At which share of Cl replaced by I does the band gap of CsPbCl3 (cubic perovskite) come to 1.466 eV, within 0.030 eV? This is determined with PBE in Quantum ESPRESSO. Calculations are available only at 0, 33.3, 66.7 and 100 %.

The first run, at 66.7 %, gives 1.550 eV. The value is too high. Since a single run gives no direction, a second run follows at 100 %, giving 1.481 eV. This lies within tolerance, so the search stops after two runs.